Using GPAW 26.7.0 with LDA, we calculate the band gap of 11 crystals of space group Cm that contain sulfur, one at a time, looking for a value of 0.793 eV within 0.030 eV. The crystal structures had been relaxed with r2SCAN before these calculations were carried out.

The following table gives the known mean atomic mass for each candidate.

```
candidate    mean atomic mass (u)
GaAuHg2Se3S                117.11
Ge3Sb2Te3S3                 85.49
GaIn3Te2S4                  79.76
ZnHgS2                      82.52
Cd5PbSe3S3                  91.86
Cd5HgSeS5                   83.49
ZnPb3Se2S2                 113.63
Pb4Se5S3                   109.99
Hg5PbSe3S3                 128.60
ZnCd2Se2S                   80.03
Zn5PbSe3S3                  72.27
```

In earlier results for crystals of space group Cm that contain sulfur, crystals with a higher mean atomic mass have usually had a smaller band gap. The search makes use of this trend.

1. Our first candidate, Hg5PbSe3S3, gives 0.000 eV.
2. Too low. A lower mean atomic mass should help, so Cd5PbSe3S3 is next, with a mean atomic mass of 91.86 u. It gives 0.614 eV.
3. A linear estimate from the last two results suggests a mean atomic mass of about 81.15 u. Among those left, ZnCd2Se2S is nearest, with 80.03 u. Its result is 0.528 eV.
4. This result for ZnCd2Se2S goes against the rule of thumb, moving away from the target. The mean atomic mass is evidently not the only factor, so the search goes on. To bring the value up, we pick a crystal with a lower mean atomic mass: Zn5PbSe3S3, at 72.27 u. This gives 0.768 eV.

As this falls within the tolerance, the search ends with this crystal, after four runs in total.